We search 8 crystals of space group P2/m for a volume per atom of 9.26 Å³, allowing a tolerance of 0.50 Å³. Each candidate is treated individually with the chgnet package at the CHGNet 0.3.0+D3(BJ) level.

The table below lists the previously known mean atomic mass of each candidate.

```
candidate  mean atomic mass (u)
ZrSnS4                    56.36
MgZnCl4                   38.58
HfTiS4                    59.10
Ge3SnO8                   38.72
ZrHfMo2O8                 49.13
HfGe3O8                   43.70
TiGe3O8                   32.81
SiGe3O8                   31.16
```

Among crystals of space group P2/m, previous calculations indicate that a higher mean atomic mass generally accompanies a larger volume per atom, and the selection is made accordingly.

We begin with Ge3SnO8, for which the volume per atom comes out as 10.25 Å³. This result is too high, so a crystal with a lower mean atomic mass is chosen next: MgZnCl4, with a mean atomic mass of 38.58 u. It gives 21.73 Å³. Contrary to the rule of thumb, MgZnCl4 moved the result away from the target. Evidently the mean atomic mass does not account for everything, and the search goes on. With the result too high, SiGe3O8 is selected for its lower mean atomic mass (31.16 u). Its calculated value is 9.13 Å³. Its result meets the target of 9.26 Å³, so this is the crystal that was looked for.